The question addressed here is which biaxial strain in the (001) plane yields a Fermi velocity of 7.1 ×10⁵ m/s for TaMo2 (Fmmm), within 0.1 ×10⁵ m/s. It is answered by LDA calculations in FLEUR MaX-R8.1. The structures used here were obtained from a previous relaxation with PBE. Runs are possible at -0.75, 0, +0.75 and +1.5 % only, and no other settings were considered.

At 0 %, a value of 7.4 ×10⁵ m/s is obtained. The result exceeds the target. The direction of change cannot be inferred from one run alone, so a second run is made at +0.75 %. It gives 7.3 ×10⁵ m/s. The previous step went in the right direction but not far enough. The next calculation is therefore performed further on, at +1.5 %, and gives 7.1 ×10⁵ m/s. Since the deviation from 7.1 ×10⁵ m/s is within the tolerance, this setting was accepted and the search was terminated after three runs.